Ga4GeSb2Te (I-42m): setting the Poisson's ratio by share of Ga replaced by Al

For Ga4GeSb2Te (I-42m), runs with PBEsol in the unnamed plane-wave code search for the share of Ga replaced by Al that brings the Poisson's ratio to 0.2544, within 0.0009. At settings other than 0, 25, 50, 75 and 100 %, no runs can be done.

A first calculation at 75 % returns 0.2677. That is too high, and one run does not show which way to go, so a second run follows at 50 %. It gives 0.2625. A straight line through the last two runs reaches the target at about 11 %. The nearest available setting, 0 %, gives 0.2528. The target lies between the results at 0 % and 50 %, so 25 % is next. It gives 0.2572. No setting meets the tolerance. The neighbouring settings 0 % and 25 % bracket the target of 0.2544, but neither result lies close enough. Closest is 0 %, at 0.2528. A straight line between the two results reaches the target at about 9 %.